Among 16 crystals that contain silicon, one is sought whose density equals 7.75 g/cm³ to within 0.20 g/cm³. Calculations with PET-OMat-S in UPET 0.3.1 are made for a single candidate at a time. The search is guided by the mean atomic mass, which is already known for all candidates:

| candidate | structure | mean atomic mass (u) |
|---|---|---|
| NiRuSi | half-Heusler | 62.6 |
| TiSiGe | Fdd2 | 49.5 |
| Si4GeSn5 | R3m | 77.9 |
| SmRuSi | P4/nmm | 93.2 |
| Si2Sn3C3 | P3m1 | 56.0 |
| TiCo6Si3Sn3 | P3m1 | 64.8 |
| HfCoNiSi2 | F222 | 70.5 |
| TiNiSi | P-62m | 44.9 |
| Ti2TaVSi4Ge4 | C222 | 60.9 |
| CaZrIr6Si4 | P6/mmm | 116.4 |
| Hf5SiN8 | R-3m | 73.8 |
| Li2CdSiGe2 | R3m | 49.9 |
| HgSiN2 | P3m1 | 64.2 |
| Si6Ge7Sn | R3 | 56.8 |
| TiMnSi2 | Pmn2_1 | 39.7 |
| CoPdRu2Si8 | R3m | 49.3 |

Previous results show a tendency, within crystals that contain silicon, for a higher mean atomic mass to go with a higher density. This informs the order in which candidates are examined.

The search starts with TiNiSi, which gives 5.66 g/cm³. The result lies below the target. The next choice, NiRuSi, has a higher mean atomic mass of 62.6 u and gives 7.44 g/cm³. Linear estimate from the last two results: mean atomic mass about 65.7 u. Closest remaining candidate: TiCo6Si3Sn3, at 64.8 u. Result: 7.72 g/cm³. That matches the target of 7.75 g/cm³ to within tolerance, so this crystal is the one sought, found after three runs.